Which of 13 crystals that contain hafnium has a density of 11.0 g/cm³, within 0.2 g/cm³? I calculate the density with PBEsol in VASP, one candidate at a time. The table below lists the mean atomic mass of each candidate, which is already known.

| candidate | mean atomic mass (u) |
|---|---|
| Hf3WO8 (P-4m2) | 70.6 |
| Hf3Ti3Al2Ni (Amm2) | 88.0 |
| HfInAg2 (Heusler) | 127.3 |
| HfNbV2O8 (P2) | 41.8 |
| Hf3Co3Si2Ge (P-6) | 93.5 |
| HfMo2 (cubic Laves) | 123.5 |
| ZrHfPb2O6 (Amm2) | 78.0 |
| Hf2S (P6_3/mmc) | 129.7 |
| Sr2HfSnO6 (P4/mbm) | 56.8 |
| HfWSi2O8 (Imm2) | 45.5 |
| Mg2HfO4 (Imma) | 41.6 |
| Hf2WGeO8 (Pmm2) | 61.8 |
| HfSiO4 (I4_1/a) | 45.1 |

In earlier results for crystals that contain hafnium, the density was mostly higher when the mean atomic mass was higher. This guides the search.

For HfSiO4, the first candidate, the density comes out as 7.8 g/cm³.

Too low, so I move to a higher mean atomic mass and pick Hf3Co3Si2Ge (93.5 u). The result is 10.9 g/cm³.

This crystal meets the target, and I end the search.